The aim was to find, among 13 crystals that contain indium, a crystal with a bulk modulus of 142.2 GPa within 4.0 GPa. Calculations used MACE-MPA-0 in MACE 0.3.16, one candidate after another. Earlier calculations provide the mean nearest-neighbour distance for all candidates. The table lists them.

| candidate | structure | mean nearest-neighbour distance (Å) |
|---|---|---|
| GaIn3Sb4 | P-43m | 2.76 |
| GaIn2As2N | P3m1 | 2.35 |
| InCu2Au2Sb | I4mm | 2.73 |
| InB3O6 | C2 | 1.45 |
| In3Rh2 | P-3m1 | 2.75 |
| In8NiAu | C222 | 2.74 |
| InP | wurtzite | 2.59 |
| YAlGaInO6 | R3 | 1.99 |
| ScInS2 | R3m | 2.74 |
| Al2Ga2InSb5 | R3m | 2.70 |
| GaInNi2Cu2 | P-6m2 | 2.48 |
| InCoNi2Sb | P3m1 | 2.49 |
| AlGa5In2As8 | Cm | 2.50 |

We guided the choice by a trend seen in earlier results for crystals that contain indium. Those with a larger mean nearest-neighbour distance mostly show a lower bulk modulus.

The first calculation, for InCu2Au2Sb, gives 81.3 GPa.

The result falls short of the target. YAlGaInO6, with its smaller mean nearest-neighbour distance of 1.99 Å, gives 142.5 GPa.

Its value matches 142.2 GPa within the tolerance, so this crystal is the one we looked for.